### Target mean nearest-neighbour distance for FeMoB (Fmmm): search over biaxial strain in the (001) plane

For FeMoB (Fmmm), the biaxial strain in the (001) plane giving a mean nearest-neighbour distance of 2.2887 Å within 0.0020 Å is located by calculations with SevenNet-0 in SevenNet 0.13.0. Calculations are available only at the following settings: 0, +1, +2 and +3 %.

A first calculation at 0 % gives 2.2655 Å. It is known that stretching a crystal usually moves its atoms apart. As the value was too low, the search moved to +2 %, and the result was 2.2893 Å. This lies within the tolerance of the target value, and the search ends here. Between the runs, the interpolated setting for exactly 2.2887 Å is about +1.95 %.